# Matching a wanted minimum direct gap among crystals that contain antimony

The question is which of 12 crystals that contain antimony has a minimum direct gap of 1.264 eV, within 0.090 eV. The minimum direct gap is calculated with r2SCAN+rVV10 in VASP, for one candidate at a time. The structures used here come from an earlier relaxation with PBE+D3(BJ).

The candidates and their known values of mean atomic mass are shown below.

```
candidate            mean atomic mass (u)
BiSb3S6 (R3m)                        76.7
CdSbSe3 (C2/m)                       94.2
Bi2Sb2Te3S3 (Cm)                    114.0
Bi2SbAsTe5Se (Pm)                   133.2
Sb2Te2Se (R3m)                      115.5
Nb2PbSb2O9 (I4/mmm)                  55.8
Bi2Sb2Te2Se3S (Pm)                  118.6
BSbN2 (R3)                           40.1
Sb2S2IBr (Pmn2_1)                    85.7
Bi3SbTe6 (Cm)                       151.4
Sb2Te3 (Pnma)                       125.3
InB5Sb3N3 (C2)                       48.0
```

Earlier results for crystals that contain antimony show that those with a higher mean atomic mass mostly have a smaller minimum direct gap. This guides the choice.

The search starts with Bi2SbAsTe5Se. It gives 0.147 eV. The result is too low. The next candidate is Sb2S2IBr, with a lower mean atomic mass of 85.7 u. It gives 2.014 eV. On a straight line through the last two points, the target lies at a mean atomic mass of about 104.8 u. Bi2Sb2Te3S3, with 114.0 u, is nearest among those left. Its result is 0.171 eV. By a linear estimate, the target needs a mean atomic mass of about 97.2 u. Among the remaining crystals, CdSbSe3 is closest (94.2 u). It gives 1.034 eV. The wanted mean atomic mass lies between 85.7 u and 94.2 u, judging by the results and the rule that guided the search. No untried candidate falls in this range. The search therefore ends here, after four runs. The closest value was 1.034 eV, for CdSbSe3.